We want to find the biaxial strain in the (100) plane at which MgSiO3 (C2/m) has a minimum direct gap of 5.51 eV, give or take 0.04 eV. The runs use RPBE in SIESTA. All structures used here were first relaxed with LDA. For this question the available settings are -3, -1.5, 0, +1.5 and +3 %. Intermediate values cannot be run.

Our starting point is +3 %, which gives 4.71 eV. Since the first run, at the very edge of the range, fell short of the target, the search could only move one way. The run at +1.5 % followed and returned 4.95 eV. A straight line through the last two runs reaches the target at about -2.0 %. The nearest available setting is -1.5 %, which gives 5.35 eV. The last two points, joined by a straight line, suggest about -2.7 %. We take the nearest available setting, -3 %, which gives 5.50 eV. That is close enough to the target of 5.51 eV, and the search stops after four runs.